### Reaching a wanted maximum zone-centre vibration frequency in Si3Ge4Sn (Cm): a scan of the share of Ge replaced by C

At which share of Ge replaced by C does the maximum zone-centre vibration frequency of Si3Ge4Sn (Cm) come to 629 cm⁻¹, within 20 cm⁻¹? This is answered with calculations using PET-MAD-S 1.6 in UPET. The choice is limited to 25, 50, 75 and 100 %, because runs were possible only at these settings.

Starting at 75 % gives a value of 776 cm⁻¹. The value is too high. Since a single run does not show the direction, a second run follows at 100 %, giving 994 cm⁻¹. A linear estimate from the last two runs puts the target at about 58 %, so the next run is at 50 %, the nearest setting available. It gives 672 cm⁻¹.

Going in the same direction, the next run is at 25 %, since the last step was not large enough. The result is 621 cm⁻¹. The result lies close enough to 629 cm⁻¹ to count as a match, and the search stopped here. An interpolation between the runs gives about 28.9 % as the setting for exactly 629 cm⁻¹.